Among 14 crystals that contain scandium, which has a longitudinal speed of sound of 8.706 km/s, within 0.100 km/s? To find out, we calculated the longitudinal speed of sound of one candidate at a time with PBE in VASP 6.6.1.

Earlier calculations give the volume per atom of every candidate. These values are collected in the table below.

```
candidate  structure  volume per atom (Å³)
YScIn2N4        Pmm2                 13.11
Sc2Ti2O7       Fd-3m                 10.95
Sc2AlGaN4       P2/m                 10.33
Sc2TeO2       I4/mmm                 16.52
Y2ScInN4          Cm                 13.57
YScN2         P4/nmm                 13.25
LaScAl2O6      P-3m1                 12.12
Sc2AlInN4       P2/m                 11.20
CaSc2SnO6        R-3                 13.55
Sc2GaN3        P-3m1                 10.94
ScAl2GaN4       P3m1                 11.89
LuScAl2O6      P-3m1                 11.02
Sc3InN4        Pm-3m                 11.94
ScAl2Ru3       P-3m1                 14.56
```

In earlier results for crystals that contain scandium, the volume per atom and the longitudinal speed of sound mostly move in opposite directions, so that a larger volume per atom goes with a lower longitudinal speed of sound. We use this to pick candidates. A first calculation for Sc2TeO2 gives 5.379 km/s. Too low a value calls for a smaller volume per atom. The next candidate is LuScAl2O6, at 11.02 Å³, and it gives 7.556 km/s. This is too low, so the next candidate should have a smaller volume per atom. We chose Sc2AlGaN4, with a volume per atom of 10.33 Å³, which gives 8.708 km/s. This crystal satisfies the target of 8.706 km/s, which ends the search.